We wish to identify which of 11 crystals of four elements comes within 0.02 mₑ of an effective electron mass of 0.36 mₑ. Each candidate is calculated separately in GPAW 26.7.0 with r2SCAN.

The table below lists the band gap of each candidate, as known from earlier calculations.

```
candidate,structure,band gap (eV)
Rb2Li2SeS,Pmm2,3.1
HfSi2SnO8,Immm,3.5
HgPb3Se2S2,Cm,0.7
ZnSiSbAs,I2_12_12_1,0.7
Zn3Cd3Te5S,P3m1,0.9
BeCd5Se3S3,P3m1,1.2
ZrTiPb2O6,Amm2,3.1
Sn4TeSeS6,C2,1.9
ZrHfPb2O6,Fm-3m,2.9
Cd12TeSeS10,P1,1.2
BaSrZr2O6,Fm-3m,3.8
```

For crystals of four elements, earlier results suggest a simple rule: where the band gap is larger, the effective electron mass is mostly larger as well. We let this rule guide the search.

1. A first calculation is made for Rb2Li2SeS. The result is 0.32 mₑ.
2. The result lies below the target. We therefore turn to HfSi2SnO8, which has a larger band gap of 3.5 eV, and obtain 0.37 mₑ.

Its value matches the target of 0.36 mₑ within the tolerance, so this crystal is the one we sought.